### Identification of a crystal with a prescribed ionisation energy among films with (100) faces

Among 13 films with (100) faces, the one with an ionisation energy of 5.409 eV, within 0.100 eV, is sought. The ionisation energy is calculated for one candidate at a time with PBE+D3(BJ) in VASP. Structural relaxation was carried out with PBEsol before the calculations reported here. The band gap of each candidate, known from earlier calculations, is listed in the following table.

```
candidate        crystal structure                     film  band gap (eV)
Al4N3F3(100)                    C2                   16.2 Å          1.677
SiGe2Sn(100)                Pmn2_1         10.3 Å, H-capped          0.923
KC(100)                       Immm                   11.7 Å          2.840
BeO(100)                  P4_2/mnm                   11.5 Å          5.839
ZnCd2SeS2(100)                Imm2                    4.1 Å          2.211
AlGa2SbAs2(100)               Imm2                    8.3 Å          0.728
BaZnAsF(100)                P4/nmm                    6.3 Å          0.647
In4SbPN2(100)                    –   8 Å, Sb at the surface          1.002
Ga3SbAs2(100)                I-4m2                    4.1 Å          0.962
ZnHg2Te2Se(100)               Imm2                    6.6 Å          0.798
Mg2Ge3O8(100)                    –  10 Å, Mg at the surface          3.199
GeO2(100)                   rutile                    8.9 Å          2.270
Al2BSbAs2(100)                Imm2                    3.9 Å          1.562
```

For films with (100) faces, a larger band gap has been found in earlier results to go mostly with a higher ionisation energy, and the selection was guided accordingly.

Starting with BaZnAsF(100), a value of 3.452 eV is obtained. This result is too low, so a crystal with a larger band gap is taken next: KC(100), with a band gap of 2.840 eV. It gives 3.817 eV. With the result below the target, BeO(100) is selected next for its larger band gap of 5.839 eV. This yields 6.926 eV. As the value exceeds the target, a candidate with a smaller band gap is chosen, namely Mg2Ge3O8(100) (3.199 eV), which yields 5.494 eV. This is within the tolerance of the target, 5.409 eV, and this crystal is therefore identified as the one sought. The search ended after four runs.